Finding the biaxial strain in the (001) plane that gives WMoO6 (P4mm) a target maximum zone-centre phonon frequency without LO shift

Here we search for the biaxial strain in the (001) plane that brings the maximum zone-centre phonon frequency without LO shift of WMoO6 (P4mm) to 1038.74 cm⁻¹ within 4.00 cm⁻¹, using PET-OMat-S in UPET. Only -2.4, -1.6, -0.8 and 0 % can be chosen as settings for a run.

At 0 %, the starting point, the result is 964.26 cm⁻¹. With the first run at one end of the range giving too low a value, the search can only continue toward the other end. The next step is -1.6 %, which yields 1019.45 cm⁻¹. A linear estimate from the last two runs puts the target near -2.16 %. We run at -2.4 %, the closest available setting, and get 1040.90 cm⁻¹. With this, we are within the tolerance of the target, and no further runs are needed.